### Crystals that contain germanium screened by minimum direct gap

One candidate at a time, G0W0@PBE calculations in VASP 6.6.1 give the minimum direct gap of 9 crystals that contain germanium until one reaches 1.424 eV, within 0.090 eV. Geometries were taken from rev-vdW-DF2 relaxations done before these calculations. The mean atomic mass is already known for every candidate:

| candidate | structure | mean atomic mass (u) |
|---|---|---|
| GeSnS2 | Pmn2_1 | 64 |
| Ge4Te3S | Pm | 88 |
| Ge2SeS | P2_1/m | 64 |
| Ge2TeSe | Pmc2_1 | 88 |
| GeSnO2 | Cm | 56 |
| Y2Ge2Te5 | P-3m1 | 107 |
| GeSnO2 | Cmc2_1 | 56 |
| GeSiO3 | R-3 | 30 |
| Ge2BiSbTe5 | P3m1 | 124 |

Among crystals that contain germanium, those with a higher mean atomic mass mostly have a smaller minimum direct gap, according to earlier results. The choice follows that. First up: Ge4Te3S. Result: 0.447 eV. Too low. A crystal with a lower mean atomic mass comes next: GeSnS2, at 64 u. It gives 1.488 eV. Done in two runs: this crystal is the one that was looked for.